Using PBE in Quantum ESPRESSO, I searched for the pressure that brings the mean nearest-neighbour distance of Ti (hcp) to 2.81 Å, within 0.01 Å. The settings are limited to 0, 5, 10 and 15 GPa, so any run has to use one of them.

I began with a run at 0 GPa and got 2.88 Å.

The value so far is too high. Since pressure usually brings the atoms closer together, I moved to 10 GPa, which gave 2.81 Å. Since this lies within the tolerance, no further runs were needed. The search took two runs in total.